Calculations with PBEsol (unnamed code) were used to establish which biaxial strain in the plane normal to [111] brings the volume per atom of Cu (fcc) to 11.33 Å³, with a tolerance of 0.02 Å³. Runs are restricted to -2.5, -2.08, -1.67, -1.25, -0.83, -0.42, 0, +0.42, +0.83, +1.25, +1.67 and +2.5 %.

At -2.08 %, the initial value is 11.01 Å³. The value obtained so far is too low. Since stretching a crystal usually gives it more volume, the next run uses -0.42 %, which gives 11.25 Å³. The linear estimate based on the last two runs is about +0.13 %. Running at the nearest available setting, 0 %, yields 11.32 Å³. That is close enough to 11.33 Å³, and the search concludes after three runs.